This search aims to find the number of layers at which CdBr2 (R-3m) attains a minimum direct gap of 4.0 eV, to within 0.1 eV, using r2SCAN+D3(BJ) calculations in VASP. Only the settings 1, 2, 3 and 5 layers were available for the calculations, and any answer must be drawn from them.

A first calculation at 5 layers gives 3.5 eV. With the first run at a limit of the range and its value too low, the search could move in one direction only. It turned next to 3 layers, and the result was 3.6 eV. Since the last change was in the right direction but too small, we go further to 2 layers and obtain 3.7 eV. The direction was right, the distance not yet sufficient, so the next run at 1 layer gives 4.0 eV. The value is therefore acceptable, and the search concludes after four runs in total.

Each run described in this section appears in the table below, arranged in the order in which it was made.

```
layers  minimum direct gap (eV)
5                           3.5
3                           3.6
2                           3.7
1                           4.0
```